This section looks for a crystal among 12 crystals that contain selenium whose maximum zone-centre phonon frequency without LO shift is 136.8 cm⁻¹, within 10.0 cm⁻¹. Candidates are calculated one after another with PET-OMat-S in UPET.

Known values of mean atomic mass for all candidates are listed here.

| candidate | structure | mean atomic mass (u) |
|---|---|---|
| Cd4Hg2SeS5 | P3m1 | 90.84 |
| TaCu3Se4 | P-43m | 85.93 |
| FeAgSeO | R3m | 64.67 |
| Pb3TeSe2 | I4/mmm | 151.19 |
| Mg2Zn2SeS3 | P3m1 | 44.32 |
| Mg6TeSeS4 | P3m1 | 40.05 |
| Ga4FeAgSe8 | C2 | 76.74 |
| CdHgSeS | Pmm2 | 106.01 |
| Li4SiGeSe6 | Cm | 50.19 |
| Cu5TeSe2S2 | R3m | 66.74 |
| Ge4SnTe3Se2 | I4mm | 95.00 |
| Hg2SeS | R3m | 128.05 |

Among crystals that contain selenium, a higher mean atomic mass has mostly gone with a lower maximum zone-centre phonon frequency without LO shift in earlier results, and the search uses this as a guide.

The first candidate is Cu5TeSe2S2, and its maximum zone-centre phonon frequency without LO shift comes out as 315.2 cm⁻¹. That is too high, so a crystal with a higher mean atomic mass comes next: Hg2SeS, with 128.05 u. It gives 225.5 cm⁻¹. Too high. The search turns to Pb3TeSe2, whose mean atomic mass of 151.19 u is higher, and finds 108.1 cm⁻¹. The search closes here with no crystal found, after three runs. Expected range for mean atomic mass, from the results and the search rule: 128.05 u to 151.19 u. No candidate that is still untried lies within it. Closest result: 108.1 cm⁻¹, for Pb3TeSe2.